### Finding a crystal with a chosen minimum direct gap among crystals that contain indium

Our goal is a crystal with a minimum direct gap of 0.4 eV, within 0.1 eV, chosen from 11 crystals that contain indium. The calculations use MS2 in VASP 6.6.1, and we run them for one candidate at a time. These calculations did not relax the structures themselves. The structures had already been relaxed with PBE. We already know the mean atomic mass of every candidate. It is shown in the table below.

| candidate | structure | mean atomic mass (u) |
|---|---|---|
| In3AsP2 | Imm2 | 80 |
| In2Ge2O7 | Fd-3m | 44 |
| In4SeS5 | C2 | 70 |
| AlGaIn2As4 | Cm | 78 |
| AlIn3O6 | R3 | 47 |
| AlInO3 | I4/mcm | 38 |
| Sr2InAgO4 | P4/mmm | 58 |
| Ga3InN4 | Pm | 48 |
| InBP2 | R3m | 47 |
| InBN2 | Cm | 38 |
| Al2GaInO6 | Cm | 33 |

When we choose among the candidates, a pattern from earlier results helps. In crystals that contain indium, those with a higher mean atomic mass mostly have a smaller minimum direct gap. To begin, we calculate AlIn3O6 and obtain a minimum direct gap of 1.9 eV. Since the value exceeds the target, the next candidate should have a higher mean atomic mass. The calculation for In3AsP2, whose mean atomic mass is 80 u, gives 0.5 eV. This falls within the tolerance, so the search is complete after two runs, and this crystal is our answer.